We want to find the pressure at which ScNi2 (cubic Laves) has a density of 7.273 g/cm³, give or take 0.020 g/cm³. To find it, we run LDA in GPAW 26.7.0. We can only run the calculation at a fixed set of settings, namely 0, 2.5, 5 and 10 GPa.

The first run, at 0 GPa, gives 7.076 g/cm³. The current value is too low. It is known that pressure raises the density. Following that, the next setting is 5 GPa, with a result of 7.269 g/cm³. So the result falls within the tolerance, and the search is finished after two runs.